**Band gap of HSeC2 (C2/c) as a function of pressure**

Calculations with r2SCAN+D4 in the unnamed code were used to determine the pressure at which the band gap of HSeC2 (C2/c) reaches 0.68 eV, within 0.03 eV. No settings other than 0, 2, 4, 6 and 8 GPa were considered in the calculations.

The value obtained in the first run, at 6 GPa, is 0.58 eV.

This is too low, and the direction cannot be told from one run, so a second run is made at 4 GPa, giving 0.70 eV.

This value lies within the tolerance, so the search was concluded after two runs.